**Searching crystals of the WC type for a desired mean nearest-neighbour distance**

Our target is a mean nearest-neighbour distance of 2.287 Å, within 0.030 Å, among 12 crystals of the WC type. Candidates are calculated one at a time with MACE-MPA-0 in MACE.

We start from the mean atomic mass, known in advance for all candidates:

```
candidate,mean atomic mass (u)
ErY,128.08
GeC,42.32
TaC,96.48
IrRu,146.64
TaP,105.96
HfV,114.72
TaCu,122.25
TaN,97.48
WN,98.92
MoN,54.98
CoW,121.39
CrN,33.00
```

We are guided by earlier results for crystals of the WC type, in which a higher mean atomic mass mostly came with a larger mean nearest-neighbour distance.

The first candidate is TaP, with a mean nearest-neighbour distance of 2.517 Å. Since the value is too high, the next candidate should have a lower mean atomic mass. We chose TaC, with 96.48 u, and found 2.275 Å. This meets the target of 2.287 Å within the tolerance, so the search ends with this crystal.